Calculations with PBEsol in VASP 6.6.1, made for one candidate at a time, are to find which of 14 films with (10-11) faces that contain oxygen has an electron affinity of 4.8 eV, within 0.1 eV.

From earlier calculations, the band gaps of the candidates are as follows.

```
candidate       crystal structure                    film  band gap (eV)
Al2O3(10-11)                 R-3c                   5.9 Å           4.95
Sc2O3(10-11)                P-3m1                  10.3 Å           0.84
SiO2(10-11)                     –  14 Å, O at the surface           2.23
CoAs2O6(10-11)              P-31m                  12.1 Å           0.29
SrSb2O6(10-11)              P-31m                  10.5 Å           2.16
La2SO2(10-11)               P-3m1                  12.4 Å           2.84
In2O3(10-11)                 R-3c                   9.1 Å           0.95
ZrGe2O6(10-11)              P-31m                  12.4 Å           3.18
Ag6TeO6(10-11)                R-3                  10.0 Å           0.23
Lu2O3(10-11)                P-3m1                   8.1 Å           3.36
NaNbO3(10-11)                 R-3                   8.9 Å           3.81
TiO2(10-11)                P3_221                   7.8 Å           3.41
AlGaO3(10-11)                 R-3                   8.1 Å           2.76
GaSiO3(10-11)               P-31m                  10.1 Å           3.19
```

Previous results for films with (10-11) faces that contain oxygen show band gap and electron affinity mostly moving in opposite directions, those with a larger band gap having a smaller electron affinity. This guides the selection.

The search starts with GaSiO3(10-11), which gives 3.8 eV. This is too low, so a crystal with a smaller band gap comes next: SrSb2O6(10-11), with a band gap of 2.16 eV. It gives 4.8 eV. The result agrees with 4.8 eV within the tolerance, which identifies this crystal as the one sought.